At what pressure does the volume per atom of RuO4 (C2/c) come to 12.247 Å³, within 0.100 Å³? This is answered by calculations with PET-MAD-S 1.6+D3(BJ), carried out in UPET 0.3.1. Calculations exist at 0, 1.5, 3 and 6 GPa. Settings in between were not run.

Starting at 1.5 GPa, the calculation gives 14.015 Å³. So far the value is too high. It is known that pressure lowers the volume per atom. This points to 3 GPa as the next setting, and the run there gives 13.250 Å³. A straight line through the last two runs reaches the target at about 5.0 GPa. The nearest available setting is 6 GPa, which gives 12.227 Å³. This meets the target of 12.247 Å³ within the tolerance. The search took three runs in total.